Target: an effective electron mass of 0.467 mₑ, within 0.060 mₑ, among 12 crystals of four elements. Method: PBE in GPAW, one candidate per run. The table below summarises the band gap for each candidate, taken from earlier calculations.

| candidate | band gap (eV) |
|---|---|
| BaHfAl2O6 (Imm2) | 3.85 |
| NaLaZr2O6 (Pmm2) | 3.50 |
| BaNb2P2O11 (R-3m) | 2.06 |
| Cs2PtI3Cl3 (R3m) | 1.15 |
| Na2Li2TeSe (R3m) | 2.12 |
| NaBiBr2F2 (P4mm) | 1.54 |
| AlGa2InS6 (Cm) | 0.91 |
| LuScTa2O8 (P2) | 4.05 |
| Ba2HfPbO6 (Fm-3m) | 2.06 |
| HfSiGe2O8 (P2) | 2.69 |
| LaLu2YO6 (Pm) | 3.54 |
| Al4In2As3P3 (Cm) | 1.20 |

Among crystals of four elements, a larger band gap has mostly gone together with a larger effective electron mass in earlier results. The search uses this as a guide. Starting with Na2Li2TeSe, the calculated effective electron mass is 0.256 mₑ. The value is too low. We move to a larger band gap and take HfSiGe2O8 (2.69 eV), which gives 0.376 mₑ. The result lies below the target, which points to a larger band gap. The next candidate is NaLaZr2O6, with 3.50 eV, and it gives 0.990 mₑ. The search ends here without a match. From the results so far and the rule that guided the search, the wanted crystal should have a band gap between 2.69 eV and 3.50 eV, but none of the untried candidates falls in that range. The closest result was that of HfSiGe2O8, with 0.376 mₑ.